Using PBE in VASP, we calculate the density of 11 crystals of space group Cm that contain oxygen one by one until one reaches 5.26 g/cm³, within 0.20 g/cm³.

Each candidate's mean atomic mass is known from the start and appears in the following table.

| candidate | mean atomic mass (u) |
|---|---|
| HfGeN2O | 59.03 |
| CsAgH4SO5 | 29.74 |
| GdGa3O6 | 46.24 |
| WMoPb4O10 | 79.29 |
| Al3GaO6 | 24.67 |
| Si2Sn2SO7 | 36.47 |
| CaZnO2 | 34.36 |
| Lu4S3O3 | 84.41 |
| Lu4Te3O3 | 113.07 |
| Lu4Se3O3 | 98.48 |
| Sc2Al2SiO8 | 23.07 |

Within crystals of space group Cm that contain oxygen, the density has mostly been higher where the mean atomic mass is higher, according to earlier results. This rule, limited to crystals of space group Cm that contain oxygen, steers the choice of candidates.

We begin with Lu4Te3O3. Its density comes out as 7.91 g/cm³.

The value is too high. A lower mean atomic mass should help, so HfGeN2O (59.03 u) is next. Its result is 6.14 g/cm³.

Joining the last two results by a straight line, the target falls at a mean atomic mass of roughly 32.16 u. Among those left, CaZnO2 with 34.36 u is nearest, and its result is 3.94 g/cm³.

The last two points, on a straight line, reach the target at a mean atomic mass near 49.16 u. The nearest candidate still untried is GdGa3O6 (46.24 u), which gives 6.08 g/cm³.

A linear estimate from the last two results places the target near a mean atomic mass of 41.69 u. The closest remaining candidate is Si2Sn2SO7, at 36.47 u. It gives 4.50 g/cm³.

After five runs, the search ends without a match. The results so far and the rule that guided the search place the wanted crystal at a mean atomic mass between 36.47 u and 46.24 u, yet none of the untried candidates falls in that range. The closest result was that of Si2Sn2SO7, at 4.50 g/cm³.